### Setting the lattice parameter c of Zn3SeS2 (Cm) through the share of S replaced by Sb

For Zn3SeS2 (Cm), a lattice parameter c of 9.44 Å is wanted, within 0.02 Å. The share of S replaced by Sb that gives it is found from r2SCAN calculations in VASP 6.6.1. Only the settings 0, 8.33, 12.5 and 25 % are available for runs.

First, 25 % is tried. It gives 9.66 Å. Too high a value was returned by the first run. That run had been made at an extreme setting. For this reason the remaining candidates all lie on one side, and 8.33 % is taken next. The result is 9.36 Å.

From a linear estimate, the target is expected near 12.8 %. So 12.5 % is used, as the closest setting. The result is 9.45 Å. This lies within the tolerance of the target. The search is finished after three runs.

The following table shows all runs described so far. Earlier runs are placed first.

| share replaced (%) | c (Å) |
|---|---|
| 25 | 9.66 |
| 8.33 | 9.36 |
| 12.5 | 9.45 |